One candidate at a time, MACE-MPA-0 calculations in MACE give the density of 14 crystals of space group I4_1md that contain oxygen until one reaches 7.2 g/cm³, within 0.2 g/cm³.

Already at hand is the mean atomic mass of every candidate:

```
candidate	mean atomic mass (u)
NaBiSO	70
NbNO	41
TaVO4	49
SiGeO4	27
HfGeO4	53
TiSnO4	38
SnSiO4	35
IrSnO4	62
IrRuO4	60
IrWO4	73
TaRhO4	58
GePbO4	57
NbSiO4	31
TiTaO4	49
```

For crystals of space group I4_1md that contain oxygen, a higher mean atomic mass has mostly come with a higher density in earlier results, and the choice uses this.

Starting with IrSnO4 gives 8.7 g/cm³. The last result is above the target, so the search moves to a lower mean atomic mass. TaVO4, with 49 u, gives 7.1 g/cm³. This is the crystal that was looked for.